# Selecting one of the crystals that contain mercury by its Young's modulus

The aim of this search is a Young's modulus of 84 GPa within 2 GPa among 10 crystals that contain mercury. The Young's modulus of each candidate was calculated individually with PET-OMAD-S in UPET. Earlier calculations provide the volume per atom for each candidate, as listed in the following table.

| candidate | structure | volume per atom (Å³) |
|---|---|---|
| Sr3Ca3Au2Hg2 | Amm2 | 30.326 |
| Zn2CdHg7Te10 | P1 | 33.144 |
| CdHgTeSe | R3m | 31.373 |
| ZnHg2SeS2 | P1 | 24.111 |
| MgHg4S5 | R3m | 24.737 |
| HgPd5 | P3m1 | 15.405 |
| Hg2BiSbAs2 | Pm | 26.693 |
| Mg3CdHgSe4S | Pm | 26.313 |
| Hg3SeS2 | Imm2 | 26.442 |
| ZrHg3 | Cu3Au type | 20.674 |

I picked the next candidate using a trend seen in earlier results for crystals that contain mercury, where those with a larger volume per atom mostly have a lower Young's modulus.

For the first candidate, ZnHg2SeS2, the calculation gives 52 GPa. The value is below the target. Moving to a smaller volume per atom, I calculated HgPd5, whose volume per atom is 15.405 Å³, and found 94 GPa. Because this is too high, I picked ZrHg3 next, with a larger volume per atom (20.674 Å³). The calculation yields 83 GPa. This crystal is therefore the one I was looking for.